Adjusting biaxial strain in the (010) plane to set the in-plane stress of NaLi2F3 (P2/m)

Calculations with PET-MAD-S 1.6 in UPET were used to find the biaxial strain in the (010) plane at which the in-plane stress of NaLi2F3 (P2/m) came to −1.1 GPa, to within 0.1 GPa. Runs were available for -1, -0.5, +0.5 and +1 %, and only for these.

A first run was made at +0.5 %. It gave 0.6 GPa. It is known that more stretching needs more tensile stress. With the value too high, −0.5 % was chosen next and gave −0.7 GPa. Taking a straight line through the previous two runs, the target lay at about −0.81 %. −1 % was the nearest setting available and gave −1.4 GPa. Neither −1 % nor −0.5 % gave a result within the tolerance, although the target of −1.1 GPa lay between their results and no available setting lay between them. The closest result was −1.4 GPa, for −1 %. A straight line between the two results reached the target at about −0.79 %.